At which pressure does the mean nearest-neighbour distance of BiSbTe3 (P2/m) come to 3.1209 Å, within 0.0010 Å? We answer this with optB88-vdW calculations in CP2K. We can run the calculation at 0, 0.5, 1 and 1.5 GPa, and at no other setting.

The first run is at 0 GPa. It gives 3.1275 Å. The value so far is too high. We know that pressure usually brings the atoms closer together. The next setting is therefore 1 GPa. It gives 3.1138 Å. Draw a straight line through the last two points. It meets the target near 0.48 GPa. At 0.5 GPa, the closest setting, we get 3.1208 Å. This is close enough. The search is complete after three runs.